Selecting among crystals that contain gallium by maximum zone-centre phonon frequency without LO shift

Among 11 crystals that contain gallium, we want the one whose maximum zone-centre phonon frequency without LO shift lies within 9.0 cm⁻¹ of 348.8 cm⁻¹. We calculate the maximum zone-centre phonon frequency without LO shift for one candidate at a time with PET-OMAD-S, using UPET 0.3.1. Previous calculations provide the mean nearest-neighbour distance for every candidate:

```
candidate    structure  mean nearest-neighbour distance (Å)
Ga4SbAs2P3          Cm                               2.4092
AlGa2In2P5          Cm                               2.3918
Li3MgGa4         P-4m2                               2.7543
AlGaPN          Pmc2_1                               2.0473
Al4GaIn2Sb7       Imm2                               2.6805
Ga2In3As2P3       Imm2                               2.4877
GaAgTeSe        P4/mmm                               2.8011
Ga4SbAs2P        P-42m                               2.4390
GaIn2P3           Imm2                               2.4212
GaIn3Bi2As2        R3m                               2.6769
Ga4Te3Se3           C2                               2.4883
```

In earlier results for crystals that contain gallium, candidates with a larger mean nearest-neighbour distance mostly showed a lower maximum zone-centre phonon frequency without LO shift. That trend guides the selection here. First up is Al4GaIn2Sb7, with a calculated maximum zone-centre phonon frequency without LO shift of 317.1 cm⁻¹. To bring the value up toward the target, we try a smaller mean nearest-neighbour distance. Ga4Te3Se3, at 2.4883 Å, gives 244.6 cm⁻¹. The rule of thumb failed for Ga4Te3Se3, whose result moved away from the target. Mean nearest-neighbour distance is only part of the picture, and the search goes on. Since the value is too low, the next choice is AlGa2In2P5, whose mean nearest-neighbour distance of 2.3918 Å is smaller. It yields 418.8 cm⁻¹. According to a straight line through the two most recent results, the target corresponds to a mean nearest-neighbour distance of about 2.4306 Å. The candidate closest to this value is Ga4SbAs2P, with 2.4390 Å, and it produces 322.4 cm⁻¹. The last two results, joined by a straight line, indicate a mean nearest-neighbour distance of about 2.4261 Å. The next candidate is therefore GaIn2P3, whose mean nearest-neighbour distance of 2.4212 Å is closest, and the calculation gives 355.0 cm⁻¹. This crystal meets the target of 348.8 cm⁻¹ within the tolerance, so it is the one we were looking for, found after five runs.